Among 12 crystals of three elements, we look for a formation energy of −2.7416 eV/atom with a tolerance of 0.0800 eV/atom. The formation energy of each candidate is calculated with PBEsol in VASP, one at a time.

Each candidate's mean nearest-neighbour distance is known from earlier calculations. The values are:

| candidate | mean nearest-neighbour distance (Å) |
|---|---|
| MgHg2Se3 (Immm) | 2.77 |
| Pt3Ir5Si4 (P3m1) | 2.43 |
| Zn3Pt3Sn2 (Pmm2) | 2.64 |
| IrRuSe4 (P2_1/c) | 2.45 |
| Zn3SnO4 (Imm2) | 1.97 |
| Nb6SiPb (Pm-3) | 2.59 |
| GaFeO3 (R-3) | 1.93 |
| Y3InN (Pm-3m) | 2.58 |
| MnPdGe (P-62m) | 2.55 |
| SmCuO3 (cubic perovskite) | 2.04 |
| Ti3GeO8 (C2/m) | 1.92 |
| WSiO5 (Pm) | 1.74 |

For crystals of three elements, earlier results give a useful rule: when the mean nearest-neighbour distance is larger, the formation energy is mostly higher too. The choice below follows this rule.

Starting with MgHg2Se3, we obtain −0.4418 eV/atom. This is too high, so the next candidate should have a smaller mean nearest-neighbour distance. We take Ti3GeO8, whose mean nearest-neighbour distance is 1.92 Å. It gives −2.7860 eV/atom. No further crystals need to be checked, because this result is within the tolerance. This crystal is the one that was looked for.